Target: a density of states near the Fermi level of 1.943 states/eV per atom for W2Mo (I4/mmm), to within 0.060 states/eV per atom, by varying the thickness of a film with (001) faces. Calculations were done with BLYP in SIESTA. Relaxation of the structures had been done with PBEsol ahead of these runs. Calculations can only be run at the following settings: 4.7, 9.4, 14.2 and 18.9 Å.

The run at 9.4 Å comes out at 0.957 states/eV per atom.

Too low, but a single run gives no direction, so we added a run at 14.2 Å. It gives 0.820 states/eV per atom.

This went in the wrong direction. Turning to the other side, the run at 4.7 Å gives 1.982 states/eV per atom.

That meets the tolerance, and the search finishes after three runs.

The runs described above are listed below in the order in which they were carried out.

```
thickness (Å)  DOS within 0.2 eV of the Fermi level (states/eV per atom)
9.4                                                                0.957
14.2                                                               0.820
4.7                                                                1.982
```